## Finding the share of Sb replaced by As that gives Al2Ga2InSb5 (Cm) the wanted lattice parameter b

What we want is the share of Sb replaced by As at which Al2Ga2InSb5 (Cm) has a lattice parameter b of 4.1373 Å, give or take 0.0200 Å. To find it, we run SevenNet-l3i5 calculations in SevenNet. Before guessing, remember that the setting can only be 0, 20, 60, 80 and 100 %, because those are the runs we are able to do.

Our first run is at 0 %, and it returns 4.4551 Å. Look at where we started: an end of the range, and the value was already too high. Only one direction is left, so we go to 60 %, which gives 4.2603 Å.

A linear estimate from the last two runs points to about 98 %. Taking the nearest available setting, 100 %, we get 4.1279 Å. Close enough to 4.1373 Å, and the search ends after three runs.

Putting it all together, this table has each run in sequence, first to last.

```
share replaced (%)   b (Å)
0                   4.4551
60                  4.2603
100                 4.1279
```